### Using the strain along [100] under uniaxial stress to bring the density of SiGe2Pb (Pmm2) to a chosen value

The question was at which strain along [100] under uniaxial stress the density of SiGe2Pb (Pmm2) would reach 5.738 g/cm³, within 0.004 g/cm³, and we answered it with PBE calculations in CP2K. Only the settings -1.6, -0.8, 0, +0.8 and +1.6 % are admissible for the calculations.

To begin with we ran at -0.8 %, and the result was 5.763 g/cm³. Since stretching a crystal usually lowers its density, and our value was too high, we went to +0.8 % next. It came out at 5.719 g/cm³.

Joining the last two results with a straight line pointed to about +0.11 % for the target. The run at 0 %, the nearest available setting, gave 5.741 g/cm³. That fell inside the tolerance, and we were done after three runs.